Calculations with PBEsol in the unnamed code determine the isotropic strain at which the volume per atom of ZrO2 (Pca2_1) comes to 10.26 Å³, within 0.08 Å³. Runs can be performed at -2.96, 0, +1.13, +1.39 and +1.68 % and at no other setting.

At +1.68 %, the first result is 11.79 Å³.

The value so far is too high. Since a stretched lattice has more volume per atom, the next setting is +1.39 %, which gives 11.69 Å³.

The last two runs, joined by a straight line, reach the target at about -2.76 %. The run at -2.96 %, the nearest setting, yields 10.25 Å³.

This meets the target within the tolerance, and no further runs are needed.

Below, the same runs appear in the order in which they were carried out.

| strain (%) | volume per atom (Å³) |
|---|---|
| 1.68 | 11.79 |
| 1.39 | 11.69 |
| -2.96 | 10.25 |